## Finding a target c-axis Drude plasma energy among crystals that contain zirconium

The goal here is to find, among 10 crystals that contain zirconium, one with a c-axis Drude plasma energy of 2.7 eV, within 0.2 eV. Candidates were calculated one after another with r2SCAN in the unnamed plane-wave code.

Earlier calculations give the following values of volume per atom for the candidates.

| candidate | volume per atom (Å³) |
|---|---|
| Zr3C2N (I4/mmm) | 12.7 |
| Zr2VCN2 (P3m1) | 11.2 |
| ZrTaNbRu3 (P4mm) | 16.3 |
| ZrS (P4/nmm) | 18.0 |
| Zr2NbCN2 (P-3m1) | 11.9 |
| ZrHfC2 (P4/mmm) | 12.8 |
| Zr2NbN3 (P-3m1) | 11.6 |
| ZrVWC2 (R3m) | 12.2 |
| Zr2CN (P-3m1) | 12.6 |
| ZrTiN2 (P4/mmm) | 10.9 |

For crystals that contain zirconium, previous calculations suggest a simple rule: where the volume per atom is larger, the c-axis Drude plasma energy is mostly lower. The next candidate is picked accordingly.

1. First in line is Zr2CN. Its c-axis Drude plasma energy is 5.6 eV.
2. Since the value is too high, the next candidate should have a larger volume per atom. That is ZrS, at 18.0 Å³, and it yields 2.7 eV.

The search is finished: this is the crystal that was sought, found after two runs.